We require the thickness of a film with (110) faces that brings the minimum direct gap of Si2N2O (Cmc2_1) to 3.74 eV (tolerance 0.02 eV). Runs were made with VASP 6.6.1 at the PBE level. The settings that can be calculated are 4.7, 9.4, 14.2 and 18.9 Å. Values in between cannot be run.

At 14.2 Å the result is 3.82 eV.

The value is above the target. With only one point the direction is unknown, so we tried 4.7 Å, which gives 3.45 eV.

With the target bracketed by 4.7 Å and 14.2 Å, the next run was made at 9.4 Å: 3.75 eV.

9.4 Å gives 3.75 eV, which satisfies the target. In total, three runs were needed.